This search finds the biaxial strain in the (010) plane that gives Si3GeSn2N8 (Pm) a mean nearest-neighbour distance of 1.794 Å, within 0.001 Å. Each run is a PBE calculation in VASP. No setting other than -3, -2, -1 and 0 % can be run.

At 0 %, the first run yields 1.800 Å. The value so far is too high. Since stretching a crystal usually moves its atoms apart, the next run uses -2 %, which gives 1.788 Å. By a linear estimate the target lies at about -1.0 %. The run at -1 %, the nearest setting, gives 1.794 Å. This matches the target within the tolerance. The search ends here, after three runs.

All runs described above are listed below in the order they were made.

```
strain (%),mean nearest-neighbour distance (Å)
0,1.800
-2,1.788
-1,1.794
```